Selecting from crystals of space group R-3 that contain oxygen by longitudinal speed of sound

The search covers 12 crystals of space group R-3 that contain oxygen. For each candidate, VASP calculates the longitudinal speed of sound with PBEsol. The target is 6.953 km/s, with a tolerance of 0.070 km/s.

For all candidates, the mean atomic mass is known in advance. It is listed in the following table.

```
candidate  mean atomic mass (u)
CaPbO3                    59.05
CaMgGe2O6                 30.56
La2CdSiO6                 51.43
La2SnPbO6                 69.97
MgHfO3                    50.16
NaLiN2O6                  15.39
TiZnO3                    32.25
TeSeO6                    37.82
CdTiO3                    41.65
HfZnO3                    58.37
MnZnC2O6                  24.03
NaSbO3                    38.55
```

Earlier results cover crystals of space group R-3 that contain oxygen. They show that a higher mean atomic mass mostly comes with a lower longitudinal speed of sound. The workflow uses this to pick candidates.

La2CdSiO6 is calculated first. It gives 5.607 km/s. Since the value is too low, the next crystal needs a lower mean atomic mass. CaMgGe2O6 has a mean atomic mass of 30.56 u. Its calculated value is 6.914 km/s. Its result matches the target of 6.953 km/s within the tolerance. This crystal is the one sought.